I am searching 15 crystals that contain scandium for an effective electron mass of 0.32 mₑ, within 0.05 mₑ, calculating one candidate at a time with PBEsol in the unnamed code.

Listing the band gap of each candidate, taken from calculations done before:

| candidate | structure | band gap (eV) |
|---|---|---|
| ScInN2 | Imma | 0.7 |
| La2LuScO6 | Pm | 3.4 |
| ScZrTaO6 | P4_2nm | 3.3 |
| Sc3InN4 | Cmmm | 0.7 |
| ScTaO4 | P2_1 | 3.2 |
| LuYSc2O6 | Imm2 | 3.4 |
| ScGaIn2O6 | P-6m2 | 1.9 |
| ScAuC | P6_3mc | 0.4 |
| Sc2AlGaO6 | P-6m2 | 3.2 |
| Sc3Al3In5BN12 | P31m | 1.0 |
| Y3ScAl4In4N12 | P3m1 | 1.5 |
| Sc5GaN6 | P-6m2 | 0.9 |
| Sc4Ga3InN8 | P2/m | 0.8 |
| ScInN2 | P4/nmm | 0.4 |
| Sc3InN4 | R-3m | 0.6 |

I go by a trend among crystals that contain scandium: a larger band gap usually comes with a larger effective electron mass. The first candidate is LuYSc2O6, and its effective electron mass comes out as 0.58 mₑ. To bring the value down I chose ScTaO4, whose band gap of 3.2 eV is smaller. Its result is 1.97 mₑ. Against the rule of thumb, ScTaO4 took the result further from the target, which shows the band gap is not all that matters. To bring the value down I chose ScInN2 (P4/nmm), whose band gap of 0.4 eV is smaller. Its result is 0.30 mₑ. Good enough: this crystal meets the target, and it took three runs.